## Which of the crystals of space group P4/nmm has the density of states near the Fermi level we are after?

Out of 10 crystals of space group P4/nmm, which one comes to a density of states near the Fermi level of 1.08 states/eV per atom, within 0.03 states/eV per atom? We check the candidates one after another with PBEsol in Quantum ESPRESSO.

Earlier calculations already give the volume per atom of each candidate, as listed below.

| candidate | volume per atom (Å³) |
|---|---|
| TaWN | 12.251 |
| SrPd2As2 | 19.516 |
| NaAlGe | 21.079 |
| SrNi2As2 | 16.809 |
| LaCoAsO | 16.662 |
| HfRhSiP | 15.215 |
| Co2Ni | 10.383 |
| NaTlO | 20.115 |
| CuMo | 13.588 |
| PdRu | 13.961 |

For crystals of space group P4/nmm, earlier results show that volume per atom and density of states near the Fermi level tend to move in opposite directions: a larger volume per atom mostly means a lower density of states near the Fermi level. We use this to pick the next candidate.

The search begins with SrNi2As2, giving 0.64 states/eV per atom. Since the value falls short, we look for a smaller volume per atom and choose TaWN, with 12.251 Å³. Its result is 0.25 states/eV per atom. So TaWN went the wrong way. The rule of thumb does not always hold, and the volume per atom is only part of the picture. Since the value falls short, we look for a smaller volume per atom and choose Co2Ni, with 10.383 Å³. Its result is 1.08 states/eV per atom. With this result, the search is over: this is the crystal we wanted, found after three runs.